The target is a volume per atom of 11.657 Å³ for MgZn3O4 (P-43m), to within 0.004 Å³. The setting varied is strain along [001] under uniaxial stress, and each run uses PET-MAD-S 1.6+D3(BJ) in UPET. Runs exist for -3, -1.5, 0, +1.5 and +3 % only.

A first calculation at 0 % returns 11.679 Å³.

At this point the value is too high. From physics, stretching a crystal usually gives it more volume, so -3 % comes next, with a result of 11.633 Å³.

The last two runs, joined by a straight line, point to roughly -1.4 %. -1.5 % is the closest setting available and yields 11.658 Å³.

That result meets the target of 11.657 Å³ within the tolerance, so no further runs are needed.

Listed in order of execution, the runs are as follows.

```json
[
  {"strain (%)": 0, "volume per atom (Å³)": 11.679},
  {"strain (%)": -3, "volume per atom (Å³)": 11.633},
  {"strain (%)": -1.5, "volume per atom (Å³)": 11.658}
]
```